Finding the strain along [11-20] under uniaxial stress that gives WP (WC type) a chosen volume per atom

We want to know at which strain along [11-20] under uniaxial stress the volume per atom of WP (WC type) comes to 15.143 Å³, allowing a deviation of 0.010 Å³. Calculations with rVV10 in VASP give the answer. The runs can only be made at the following settings: -2, -1, 0, +1 and +2 %.

The first run, at 0 %, gives 15.002 Å³. To correct a value that is too low, we use the fact that stretching a crystal usually gives it more volume. This leads to +2 %, and the run gives 15.146 Å³.

That is close enough to 15.143 Å³, and no further runs are needed. Between the runs, an interpolation gives about +1.96 % as the point where the value equals 15.143 Å³ exactly.